**A search among crystals that contain indium for a given effective hole mass**

The effective hole mass of 13 crystals that contain indium is not yet known. One with 0.08 mₑ, within 0.02 mₑ, is wanted. They are calculated one at a time with TASK in VASP. The structures were not relaxed with the method used here. They were relaxed with r2SCAN first.

Earlier calculations provide the minimum direct gap of every candidate. The table shows them.

| candidate | structure | minimum direct gap (eV) |
|---|---|---|
| AlIn2AsP2 | P3m1 | 2.2 |
| AlGa4In3N8 | Pm | 1.7 |
| Ga2InSb3 | Imm2 | 0.5 |
| AlIn5As2P4 | P3m1 | 0.8 |
| ScInN2 | Pmmn | 2.9 |
| GaIn2SbAs2 | I-4m2 | 0.3 |
| YV2InO8 | I-4 | 2.9 |
| In2BP3 | I-4m2 | 0.9 |
| ScIn5N6 | P-4m2 | 0.9 |
| AlIn5As3P3 | P3m1 | 1.4 |
| Al2InAsP2 | Cm | 2.6 |
| Sc2AlIn2N5 | R3m | 2.4 |
| AlGa4In3As8 | Pm | 0.8 |

The candidates are crystals that contain indium. In earlier results for such crystals, a larger minimum direct gap mostly went with a larger effective hole mass. This rule guides the search.

AlGa4In3As8 goes first and gives 0.18 mₑ. The result lies above the target. Next is Ga2InSb3, with a smaller minimum direct gap of 0.5 eV. It gives 0.07 mₑ. This crystal meets the target of 0.08 mₑ. The search stops here.